Question: which of 12 films with (001) faces reaches a band gap of 4.59 eV, within 0.20 eV? Candidates are taken one by one and calculated with r2SCAN+D3(BJ)-ATM in the unnamed code.

Earlier calculations give the following values of mean nearest-neighbour distance for the candidates.

```
candidate	crystal structure	film	mean nearest-neighbour distance (Å)
TaAlO4(001)	C2/m	12.3 Å	1.859
PdGe(001)	Pnma	12.4 Å	2.488
BeAu(001)	P2_13	7.0 Å	2.357
YSc2N3(001)	Cmcm	7.0 Å	2.208
Cs2O(001)	Pnnm	10.5 Å	2.819
ScN(001)	rock salt	11.3 Å	2.197
Mg4VO5(001)	I4/m	4.2 Å	2.079
Li2TiF6(001)	P4_2/mnm	13.6 Å	1.885
SiO2(001)	P4_2/mnm	8.1 Å	1.685
HfN(001)	rock salt	13.6 Å	2.206
HfTiN2(001)	Pmmn	10.5 Å	2.159
ThGeO4(001)	I4_1/a	8.6 Å	1.860
```

For films with (001) faces, earlier results suggest that mean nearest-neighbour distance and band gap move in opposite directions: a larger mean nearest-neighbour distance usually means a smaller band gap. This is how the candidates are chosen.

We start with Mg4VO5(001). Its band gap comes out as 0.27 eV. The value falls short, so the next choice is TaAlO4(001), with a smaller mean nearest-neighbour distance of 1.859 Å. It comes out at 4.41 eV. So this crystal meets the target 4.59 eV, and no further candidates need to be checked.